The aim is to find the biaxial strain in the (001) plane that brings the mean nearest-neighbour distance of Ba2HfSe2S2 (I4/mmm) to 2.7610 Å, with a tolerance of 0.0008 Å. Runs were done with HSE06 in the unnamed plane-wave code. The available settings are limited to -1.2, 0, +1.2 and +2.4 %.

At 0 %, a value of 2.7558 Å is obtained. The value so far is too low. Since stretching a crystal usually moves its atoms apart, the next run uses +1.2 %, which gives 2.7613 Å. That lies within the tolerance, and no further runs were needed. An interpolation between the calculated points places exactly 2.7610 Å at roughly +1.13 %.